I searched 11 crystals of four elements for a mean nearest-neighbour distance of 2.4821 Å, allowing 0.0300 Å. The calculations were made with AM05 in Quantum ESPRESSO, one candidate after another. For all candidates the mean atomic mass was already available, as follows:

```
candidate           mean atomic mass (u)
GaInBiAs (R3m)                    117.11
LiScRhSb (F-43m)                   69.14
ZrZnCu2Se4 (I-42m)                 74.95
Au6AsPS6 (R3)                     105.72
MgMoPb2O6 (I4/m)                   63.06
Ba2TiPbO6 (Fm-3m)                  62.57
ZnCdSn2O6 (R3)                     51.12
HfSnPb2O6 (P4/mmm)                 80.76
K2TlBiCl6 (Fm-3m)                  70.43
Cd2HgSeS2 (P3m1)                   94.75
AlGaIn2O6 (P-6m2)                  42.23
```

To choose the next candidate, I relied on earlier results for crystals of four elements: those with a higher mean atomic mass mostly show a larger mean nearest-neighbour distance.

For AlGaIn2O6, the first candidate, the result was 1.9671 Å. That is too low, so I took a crystal with a higher mean atomic mass next: HfSnPb2O6, with a mean atomic mass of 80.76 u. It gave 2.2125 Å. As the value was too low, I moved to Au6AsPS6, whose mean atomic mass of 105.72 u is higher. It gave 2.2714 Å. This value is too low. A higher mean atomic mass was called for, so I chose GaInBiAs, at 117.11 u, which gave 2.5787 Å. I regret that the search ended without finding a crystal that meets the requirement. By the rule that guided it and by the results obtained, the mean atomic mass of the wanted crystal should fall between 105.72 u and 117.11 u. No untried candidate lies in that interval. Of all the crystals computed, GaInBiAs came closest, with 2.5787 Å.